We wanted to find the strain along [0001] under uniaxial stress at which Li3N (P6/mmm) had a mean nearest-neighbour distance of 2.015 Å, give or take 0.001 Å. For that we ran r2SCAN in GPAW. Only the settings -1, -0.5, 0, +0.5 and +1 % are admissible for the calculations.

We started at +1 % and got 2.029 Å.

At this point the value was too high. We knew that stretching a crystal usually moves its atoms apart, so we moved to +0.5 %, which gave 2.025 Å.

The direction was right, but we had not gone far enough. We continued to 0 %, which came out at 2.020 Å.

A straight line through the last two runs reached the target at about -0.50 %. The nearest setting available was -0.5 %, and it gave 2.015 Å.

This result was close enough to the target of 2.015 Å, and the search ended after four runs.